Calculations with MACE-MPA-0+D3(BJ) in MACE are used to determine the share of Sc replaced by Y at which the lattice parameter a of Sc2InN3 (P4/mmm) equals 3.22 Å, within 0.01 Å. Calculations are available only at the following settings: 0, 12.5, 62.5, 87.5 and 100 %.

Starting at 12.5 %, the calculation returns 3.24 Å. This is above the target, and a single run does not show which way to go, so a second run is made at 87.5 %. It gives 3.39 Å.

From a straight line through the two latest runs, the target lies at about 2 %. The nearest setting available is 0 %. It gives 3.22 Å. This meets the target within the tolerance. In total, three runs were needed.